## Screening of crystals of space group Imm2 for a chosen mean nearest-neighbour distance

Among 13 crystals of space group Imm2, I searched for one whose mean nearest-neighbour distance is 2.16 Å to within 0.03 Å. Each candidate was calculated separately with MACE-MPA-0+D3(BJ) in MACE 0.3.16.

Known mean atomic mass of the candidates:

```json
[
  {"candidate": "BaCaTi2O6", "mean atomic mass (u)": 37},
  {"candidate": "MgAl2Ga2CdO8", "mean atomic mass (u)": 33},
  {"candidate": "HfTiSn2O8", "mean atomic mass (u)": 49},
  {"candidate": "BaHfAl2O6", "mean atomic mass (u)": 47},
  {"candidate": "Zn4CdTeSe4", "mean atomic mass (u)": 82},
  {"candidate": "Cd2HgS3", "mean atomic mass (u)": 87},
  {"candidate": "In2BP3", "mean atomic mass (u)": 56},
  {"candidate": "Zn3Be2O5", "mean atomic mass (u)": 29},
  {"candidate": "ZnBe6CdO8", "mean atomic mass (u)": 22},
  {"candidate": "Ga2SeS2", "mean atomic mass (u)": 57},
  {"candidate": "TaNbSb2", "mean atomic mass (u)": 129},
  {"candidate": "GaIn2AsP2", "mean atomic mass (u)": 73},
  {"candidate": "Zr2HfGeO8", "mean atomic mass (u)": 47}
]
```

Earlier results for crystals of space group Imm2 link the two properties: a higher mean atomic mass mostly means a larger mean nearest-neighbour distance. I pick the candidate accordingly.

1. Starting candidate: Zn4CdTeSe4, result 2.50 Å.
2. To bring the value down, I picked HfTiSn2O8, with a lower mean atomic mass (49 u), and got 2.01 Å.
3. The two latest results, joined by a straight line, point to a mean atomic mass of roughly 59 u. I chose Ga2SeS2, whose mean atomic mass of 57 u is closest, and got 2.34 Å.
4. By a linear estimate from the last two results, the target corresponds to a mean atomic mass near 53 u. The closest candidate left is In2BP3, at 56 u. It gave 2.17 Å.

With this result inside the tolerance, I have found the crystal, after four runs.